# Determination of the biaxial strain in the (0001) plane that yields a prescribed maximum atomic spin moment in TiFe2BiO6 (R3)

At which biaxial strain in the (0001) plane does the maximum atomic spin moment of TiFe2BiO6 (R3) come to 3.439 μB, within 0.006 μB? This is determined below with PBE in Quantum ESPRESSO 7.5. The geometries used here had been obtained beforehand by relaxation with PBEsol. The settings considered here are restricted to 0, +1.5, +3 and +4.5 %.

An initial run is made at 0 % and results in 3.359 μB. The first calculation used the setting at one end of the range and gave a value below the target. The search was accordingly restricted to the remaining side, where +1.5 % yielded 3.382 μB.

A linear estimate from the last two runs places the target near +5.2 %. The closest setting available is +4.5 %, and it yields 3.452 μB. The target lies between the results at +1.5 % and +4.5 %, so +3 % is tried next, giving 3.422 μB. None of the available settings reproduces 3.439 μB within the tolerance. It lies between the values for the adjacent settings +3 % and +4.5 %, of which +4.5 % is the closer, with 3.452 μB. A straight line through both results reaches the target at approximately +3.9 %.